At which biaxial strain in the (11-20) plane does MoB2 (P6_3/mmc) reach a density of 6.51 g/cm³, within 0.02 g/cm³? We answer that by running PBE calculations in VASP 6.6.1. The runs are limited to 0, +1.5, +3 and +4.5 %, with nothing in between.

The first run, at +1.5 %, gives 6.66 g/cm³. So far the result is too high. The physics helps here: stretching a crystal usually lowers its density. Following that, we pick +4.5 %, which comes out at 6.36 g/cm³. If you draw a straight line through the last two points, it reaches the target near +3.0 %. So we go to +3 %, the closest available, and get 6.51 g/cm³. That lands inside the tolerance around the target of 6.51 g/cm³, so we stop.